**A search among crystals of space group Imm2 for a given minimum direct gap**

We want to find, among 10 crystals of space group Imm2, one whose minimum direct gap is 3.835 eV to within 0.090 eV. Each candidate is calculated in turn with SCAN in VASP. The crystal structures used here had been relaxed beforehand with PBEsol.

Below, each candidate is shown with its mean atomic mass, known beforehand.

```json
[
  {"candidate": "Si4GeSn", "mean atomic mass (u)": 50.61},
  {"candidate": "ZnCd2Hg2Te5", "mean atomic mass (u)": 132.94},
  {"candidate": "NaLiC2", "mean atomic mass (u)": 13.49},
  {"candidate": "Al2In5As6P", "mean atomic mass (u)": 79.18},
  {"candidate": "GaIn2P3", "mean atomic mass (u)": 65.38},
  {"candidate": "Si3GeSn2", "mean atomic mass (u)": 65.72},
  {"candidate": "ScAlInN3", "mean atomic mass (u)": 38.13},
  {"candidate": "Al2Ga2InP5", "mean atomic mass (u)": 46.31},
  {"candidate": "YScGaN3", "mean atomic mass (u)": 40.93},
  {"candidate": "YScInN3", "mean atomic mass (u)": 48.45}
]
```

The choice is guided by a pattern seen in earlier results for crystals of space group Imm2: a higher mean atomic mass mostly comes with a smaller minimum direct gap.

1. For Si4GeSn, the first candidate, the calculation yields 0.514 eV.
2. Below target. A candidate with a lower mean atomic mass is taken: NaLiC2, mean atomic mass = 13.49 u, giving 3.790 eV.

This crystal meets the tolerance, and the search closes after two runs.